### Screening crystals that contain cadmium for a target band gap

We search 11 crystals that contain cadmium for one with a band gap of 0.51 eV (to within 0.06 eV), calculating candidates one by one with PBE in SIESTA 5.4.2. The crystal structures were relaxed beforehand with PBEsol.

For all candidates, the mean atomic mass is known in advance:

```
candidate          mean atomic mass (u)
LiCdPO4 (Pnma)                     30.6
Nb2ZnCdO7 (Imma)                   43.2
Zn5CdTe5S (P3m1)                   92.4
RbYCdN2 (P222)                     63.0
ScInCd3O6 (R3m)                    53.9
MgZn2CdSe4 (Amm2)                  72.9
Mg4CdO5 (Cm)                       29.0
Cd3HgTe3Se (R3m)                  124.9
RbYCdN2 (Ima2)                     63.0
ZnCd2S3 (C2)                       64.4
Zn3CdO4 (Cm)                       46.6
```

For crystals that contain cadmium, earlier results suggest that the band gap is mostly smaller where the mean atomic mass is higher, and the search follows this trend.

The first candidate is Cd3HgTe3Se, with a band gap of 0.19 eV. The result is below the target. Next is Zn5CdTe5S, with a lower mean atomic mass of 92.4 u, giving 0.48 eV. This crystal is the one we were looking for, and the search ends here after two runs.